**Locating a required maximum zone-centre phonon frequency without LO shift among crystals with the cubic perovskite structure**

The question is which of 9 crystals with the cubic perovskite structure has a maximum zone-centre phonon frequency without LO shift of 234.60 cm⁻¹, within 20.00 cm⁻¹. The maximum zone-centre phonon frequency without LO shift is calculated for one candidate at a time with PBEsol in VASP 6.6.1. The table below lists the bulk modulus of each candidate, as obtained in earlier calculations.

```
candidate	bulk modulus (GPa)
SrZrO3	165
KCdF3	63
BaTaO3	197
KHgCl3	34
CsSnF3	48
LaNbO3	204
CaNbO3	193
TlGeI3	23
KCaF3	53
```

In earlier results for crystals with the cubic perovskite structure, the maximum zone-centre phonon frequencies without LO shift and bulk moduli mostly rise together: a higher bulk modulus goes with a higher maximum zone-centre phonon frequency without LO shift. The search draws on this. The first calculation concerns LaNbO3. Its maximum zone-centre phonon frequency without LO shift comes out at 656.35 cm⁻¹. The result lies above the target. Moving to a lower bulk modulus, the next candidate is KCaF3 (53 GPa), which gives 428.53 cm⁻¹. Since the value exceeds the target, the next candidate should have a lower bulk modulus. The calculation for TlGeI3, whose bulk modulus is 23 GPa, gives 92.81 cm⁻¹. Joining the last two results by a straight line places the target near a bulk modulus of 36 GPa. Among the candidates left, KHgCl3 (34 GPa) is the closest, and its calculation yields 240.02 cm⁻¹. The crystal thus meets the target of 234.60 cm⁻¹, and the search concludes.